## Tuning the density of Ag (hcp) through the share of Ag replaced by Cu

This search looks for the share of Ag replaced by Cu that gives Ag (hcp) a density of 10.2 g/cm³, within 0.1 g/cm³. Each run is a calculation with PBEsol in VASP. Runs were possible at a fixed set of values, namely 0, 25, 50, 87.5 and 100 %.

We start at 0 %. The result is 10.7 g/cm³. The first run sat at one end of the range of settings, and its result came out too high. That leaves settings on one side only. The next run, at 25 %, gives 10.4 g/cm³. By a linear estimate, the target lies near 42 %. The next run uses the closest setting, 50 %. It returns 10.1 g/cm³. The value falls within the tolerance. With three runs, the search is complete.